Finding the strain along [0001] under uniaxial stress that gives TeO3 (R-3c) a target basal-plane lattice thermal conductivity at 300 K

We look for the strain along [0001] under uniaxial stress that brings the basal-plane lattice thermal conductivity at 300 K of TeO3 (R-3c) to 49.79 W/(m K), allowing a deviation of 0.20 W/(m K). Each run uses r2SCAN in VASP. The available settings are -1.5, 0, +1.5 and +3 %, and no other values can be run.

A first run is made at 0 %, and it gives 51.07 W/(m K). Since the result is too high and one point alone does not give a direction, a second run follows at +3 %. The result is 48.18 W/(m K). A straight line through the last two runs reaches the target at about +1.3 %. The nearest available setting is +1.5 %, which gives 49.78 W/(m K). The search is therefore complete after three runs, with the result within the tolerance.